Finding the biaxial strain in its plane that gives WTe2 (single layer) the wanted band gap

Our question is this: which biaxial strain in its plane brings the band gap of WTe2 (single layer) to 1.020 eV, to within 0.010 eV? To find out, we run calculations with r2SCAN in GPAW. One practical point before we go on: calculations can be done only at 0, +1, +2 and +3 %.

For a start, we try 0 %, which gives 1.125 eV. Here is what we know so far: the first run used the end of the range, and its value is too high. The remaining settings all lie on one side of it. Trying +2 % next, we get 0.934 eV. A straight line through the last two runs reaches the target at about +1.1 %. The nearest setting available is +1 %, and it gives 1.024 eV. This falls within the tolerance, so the search is finished.